This search runs through 15 crystals of four elements one at a time, calculating the formation energy with PBE in Quantum ESPRESSO, until one gives -0.67 eV/atom within 0.09 eV/atom.

The table lists the mean nearest-neighbour distance of every candidate, taken from earlier calculations.

| candidate | structure | mean nearest-neighbour distance (Å) |
|---|---|---|
| Ba2SnPbO6 | I4/m | 2.2489 |
| Ca3ZrAs2C | P-6m2 | 2.6394 |
| Hg3TeSeS | Imm2 | 2.7003 |
| BeCd2HgTe4 | Pm | 2.6654 |
| Na2BiSbO4 | P1 | 2.1364 |
| NaSr2CBr | P4mm | 2.7340 |
| HfGeN2O | Cc | 1.8431 |
| MnFeCoPd | P4mm | 2.5133 |
| AlInB2N4 | P3m1 | 1.6946 |
| RbKGeF6 | P3m1 | 2.0844 |
| TiVCo2Si2 | Pmc2_1 | 2.3581 |
| GaIn2As2P | Imm2 | 2.5522 |
| Sr2NbSbO6 | P4/mmm | 2.2204 |
| TiCrCN | Cm | 2.0784 |
| Ti2Pb2SO5 | Amm2 | 2.0499 |

Previous results on crystals of four elements indicate that the formation energy is mostly higher when the mean nearest-neighbour distance is larger. This trend directs the search.

For NaSr2CBr, the first candidate, the formation energy is -0.23 eV/atom. The result exceeds the target. Next comes GaIn2As2P, whose mean nearest-neighbour distance is smaller at 2.5522 Å. Result: -0.27 eV/atom. This is too high, so the next candidate has a smaller mean nearest-neighbour distance: MnFeCoPd, with 2.5133 Å. It gives 0.04 eV/atom. MnFeCoPd moved the value away from the target. The mean nearest-neighbour distance is therefore not the only factor, and the search continues. Since the value is above the target, the search moves to a smaller mean nearest-neighbour distance. Ba2SnPbO6, at 2.2489 Å, yields -1.87 eV/atom. The last two results define a straight line that reaches the target at a mean nearest-neighbour distance of about 2.4150 Å. The next candidate, TiVCo2Si2 (2.3581 Å), gives -0.69 eV/atom. This crystal is the one sought, and the search stops after five runs.